The band gap of ZnCdHgS3 (P3m1) should come to 0.53 eV, within 0.01 eV. Runs with PBE+U in Quantum ESPRESSO 7.5 search for the biaxial strain in the (0001) plane that gives it. Structures come from an earlier relaxation with PBEsol. The only available settings are -3.6, -2.4, -1.2 and 0 %.

At 0 %, the first run gives 0.55 eV.

Because the first run already sits at the end of the available range and its result is too high, the search continues on the one remaining side with -1.2 %, which yields 0.53 eV.

That is close enough to the target of 0.53 eV, and the search stops after two runs.